Crystals with the half-Heusler structure screened for a target maximum zone-centre phonon frequency without LO shift

Which of 10 crystals with the half-Heusler structure has a maximum zone-centre phonon frequency without LO shift of 317.12 cm⁻¹, within 6.00 cm⁻¹? We calculate the maximum zone-centre phonon frequency without LO shift for one candidate at a time. Each run uses optB88-vdW in SIESTA 5.4.2. The volume per atom of each candidate was calculated earlier. The next table gives these values.

```json
[
  {"candidate": "NaSrAs", "volume per atom (Å³)": 30.85},
  {"candidate": "ScRhSe", "volume per atom (Å³)": 19.17},
  {"candidate": "NaSrP", "volume per atom (Å³)": 28.88},
  {"candidate": "CoMoSi", "volume per atom (Å³)": 14.34},
  {"candidate": "ScRhS", "volume per atom (Å³)": 17.58},
  {"candidate": "IrMoSi", "volume per atom (Å³)": 16.88},
  {"candidate": "NaSrSb", "volume per atom (Å³)": 36.54},
  {"candidate": "YNiBi", "volume per atom (Å³)": 22.66},
  {"candidate": "YPtBi", "volume per atom (Å³)": 25.70},
  {"candidate": "RuMoSi", "volume per atom (Å³)": 16.49}
]
```

For crystals with the half-Heusler structure, earlier results link two properties. A larger volume per atom mostly comes with a lower maximum zone-centre phonon frequency without LO shift. We pick candidates with this in mind.

1. We start with NaSrAs. The result is 178.24 cm⁻¹.
2. We are below the target. Next is CoMoSi, with a smaller volume per atom of 14.34 Å³. Its result is 314.82 cm⁻¹.

The result is close enough to the target. This crystal is the answer.